## Choice of share of Hg replaced by Mg for a required lattice parameter a in Hg2GeSe4 (I-4)

This memo tracks a search on Hg2GeSe4 (I-4). The share of Hg replaced by Mg is varied until the lattice parameter a is 8.090 Å within 0.007 Å. All runs use PBE in VASP. We can run at 0, 25, 50, 75 and 100 % and at no other setting.

First run, at 25 %: 8.228 Å. The value is above target. To find the direction, we run at 0 %. Result: 8.232 Å. The result moved away from the target. Next run is on the opposite side: 50 %. It gives 8.222 Å. Moving the right way, but not yet there. Next run: 75 %. It gives 8.155 Å. The last two points, joined by a straight line, hit the target near 99 %. Next run: 100 %. Result: 8.088 Å. The target was 8.090 Å. This result is within the tolerance, so the search stops.

Run log, in chronological order:

```
share replaced (%),a (Å)
25,8.228
0,8.232
50,8.222
75,8.155
100,8.088
```